A screen of crystals of space group Cm for a chosen formation energy

The aim was to identify which of 11 crystals of space group Cm had a formation energy of -0.50 eV/atom within 0.03 eV/atom. Candidates were calculated one after the other with PBE+D3(BJ) in Quantum ESPRESSO 7.5.

For each candidate, the volume per atom had been obtained in earlier calculations. These values are shown below.

| candidate | volume per atom (Å³) |
|---|---|
| BiSbSe3 | 26.69 |
| In2AsP | 27.05 |
| AlGa2In3Se6 | 24.11 |
| AlAuBr2Cl2 | 25.95 |
| HgPBr | 28.47 |
| Bi2Sb2Te4SeS | 30.10 |
| AlAgBr2Cl2 | 24.59 |
| AlCuBr2Cl2 | 23.23 |
| BiSbS3 | 24.13 |
| InSb3Te3Se3 | 28.51 |
| B2PN | 9.56 |

For crystals of space group Cm, earlier results indicated that the formation energy was mostly higher when the volume per atom was larger. The choice of candidates followed this trend. The search started with BiSbSe3 and obtained -0.28 eV/atom. The result exceeded the target, so a candidate with a smaller volume per atom was calculated next. For AlGa2In3Se6, with 24.11 Å³, the result was -0.49 eV/atom. The target was met by AlGa2In3Se6, at -0.49 eV/atom, after two runs.